## Finding the biaxial strain in the (001) plane that gives Ge4TeSe2S (Pm) a chosen band gap

The aim here is to find the biaxial strain in the (001) plane at which the band gap of Ge4TeSe2S (Pm) reaches 0.780 eV, to within 0.005 eV. This was done with calculations using rVV10 in the unnamed code. Because the available runs cover just 0, +0.75, +1.5 and +2.25 %, the question can only be answered to the resolution of these settings.

At 0 %, the first calculation gives 0.698 eV.
The first run used the setting at one end of the available range, and the value it gave was too low. This meant that only the settings on one side of it were left to try, so the next run used +0.75 %, which gave 0.754 eV.
Moving in the same direction but further, to +1.5 %, gives 0.782 eV.
As this falls within the tolerance, no further runs were needed.